# Substitution energy across point defects in crystals that contain germanium: locating a wanted value

This search goes through 10 point defects in crystals that contain germanium to find one whose substitution energy is 0.50 eV, within 0.10 eV. Candidates are run one at a time with MACE-MPA-0 in MACE 0.3.16.

The table below lists the change in volume per atom of every candidate, as known from earlier calculations.

```
candidate   crystal structure                      defect  change in volume (%)
Ge2SnTe2Se               P3m1  Cl-doped, cell of 24 atoms                  −1.2
Ge3N4                   I-43d  Sb-doped, cell of 28 atoms                   2.7
GeSn                     Imm2  As-doped, cell of 30 atoms                   0.4
Ge                   P4_32_12  Sn-doped, cell of 48 atoms                   0.6
HfSiGe2O8                Pmmm  In-doped, cell of 36 atoms                   3.9
Si4GeC3                  Amm2  As-doped, cell of 32 atoms                  −0.3
Si4Ge                     R3m  Al-doped, cell of 30 atoms                   1.1
Si2GeSn3N8                 Pm  Sb-doped, cell of 28 atoms                   3.2
ZnGeAs2                 I-42d  Se-doped, cell of 32 atoms                   0.6
Si7Ge5                     Cm  Al-doped, cell of 24 atoms                   0.8
```

For point defects in crystals that contain germanium, earlier results suggest that the substitution energy is mostly higher when the change in volume per atom is larger. The choice of candidates follows this trend. First up is As-doped Si4GeC3, with a result of −0.82 eV. Since the value is too low, we pick Al-doped Si4Ge, whose change in volume per atom is larger at 1.1 %. The calculation gives 0.48 eV. That settles it after two runs: this crystal is the one we were looking for.